One candidate at a time, PBEsol calculations in SIESTA 5.4.2 give the bulk modulus of 12 crystals that contain oxygen, with the aim of reaching 102.2 GPa within 5.0 GPa.

Earlier calculations provide the formation energy for every candidate, as listed in the table.

```
candidate          structure  formation energy (eV/atom)
MgZnCdSnO4              Pmmm                      −1.458
Zr2NbO6                P-3m1                      −3.300
SrZrO3      cubic perovskite                      −3.438
CrWO6                 P4/mmm                      −1.839
SnPbSO2               P4/mmm                      −0.910
Li2TaSbO6                 R3                      −2.208
Ta2SO4                  C2/m                      −2.283
KTaO2               P6_3/mmc                      −2.303
MgZn2CdO4               Amm2                      −1.673
SrTaO3      cubic perovskite                      −3.091
GeSnO4                  Cmmm                      −1.729
CsRbSb2O6              Fm-3m                      −1.430
```

Since earlier results for crystals that contain oxygen show that those with a higher formation energy mostly have a lower bulk modulus, the formation energy of each candidate offered a guide to where its bulk modulus would lie. Ta2SO4 is calculated first. Its bulk modulus is 128.9 GPa. With the value too high, a candidate with a higher formation energy follows. CrWO6, whose formation energy is −1.839 eV/atom, gives 236.2 GPa. Against the rule of thumb, CrWO6 took the result further from the target. The formation energy is therefore not all that matters, and the search proceeds. With the value too high, a candidate with a higher formation energy follows. SnPbSO2, whose formation energy is −0.910 eV/atom, gives 101.3 GPa. The crystal therefore meets the condition, and no further candidates need to be checked.